Control of mean nearest-neighbour distance in Fe7W (Im-3m) by shear strain between [110] and [001]

The task is to determine the shear strain between [110] and [001] at which the mean nearest-neighbour distance of Fe7W (Im-3m) reaches 2.501 Å, within 0.002 Å. This is addressed by calculations with MACE-MPA-0 in MACE 0.3.16. Calculations are available only at the following settings: 0, +0.75, +1.5 and +2.25 %.

The search begins at +2.25 %, which gives 2.480 Å. The first run used the setting at one end of the available range, and its result was too low. Only settings on one side therefore remain, and the next run uses +1.5 %. It gives 2.489 Å.

A straight line through the last two runs reaches the target at about +0.50 %. The nearest available setting is +0.75 %, which gives 2.498 Å. The direction was correct but the step too short. Continuing to 0 % gives 2.506 Å. The neighbouring settings 0 % and +0.75 % give results on either side of 2.501 Å, and both miss the tolerance. The best available setting is therefore +0.75 %, with 2.498 Å. On a straight line between the two results, the target corresponds to about +0.47 %.